Question: at what biaxial strain in the (001) plane does the volume per atom of NaC (I4_1/acd) reach 17.68 Å³, within 0.03 Å³? I answered this with PET-OMAD-S calculations in UPET. Only 0, +0.75, +1.5 and +2.25 % can be run, and nothing in between.

I began at +0.75 % and got 17.86 Å³. Current result: too high. Stretching a crystal usually gives it more volume, so the correction points one way, and 0 % is the next run. It gives 17.67 Å³. That is close enough to 17.68 Å³ to be within the tolerance, so no further runs are needed.